# Crystals of two elements screened for a given volume per atom

Among 10 crystals of two elements, one with a volume per atom of 15.82 Å³ ± 0.60 Å³ is to be found. PBEsol+D3(BJ) calculations in VASP are made for one candidate at a time.

The table below gives the known mean atomic mass of every candidate.

```
candidate	structure	mean atomic mass (u)
HfRu3	Cu3Au type	120
YS	rock salt	60
SiC	wurtzite	20
SnO2	I4_1/amd	50
Mn3Si	Fm-3m	48
SnTe3	Fm-3m	125
TiO	NiAs type	32
LaHg	CsCl type	170
TaN	rock salt	97
RhRu	WC type	102
```

Earlier results for crystals of two elements show that those with a higher mean atomic mass mostly have a larger volume per atom. This was used to guide the choice of candidates.

The first candidate is TiO, for which 9.16 Å³ is obtained.

The value lies below the target, and a candidate with a higher mean atomic mass is taken: TaN (97 u), which gives 10.29 Å³.

The result is below the target. SnTe3, whose mean atomic mass is higher (125 u), is calculated next, and 25.83 Å³ is obtained.

Following a straight line through the last two results, a mean atomic mass of about 107 u should fit. RhRu, with 102 u, is the nearest remaining and gives 13.11 Å³.

Fitting a straight line to the last two results gives a mean atomic mass of about 107 u. So HfRu3 is next, at 120 u. Its result is 14.44 Å³.

Search outcome: no match. According to the guiding rule and the values computed so far, the wanted crystal should have a mean atomic mass in the range 120 u to 125 u. No candidate left untested falls within this range. The closest value, 14.44 Å³, was given by HfRu3.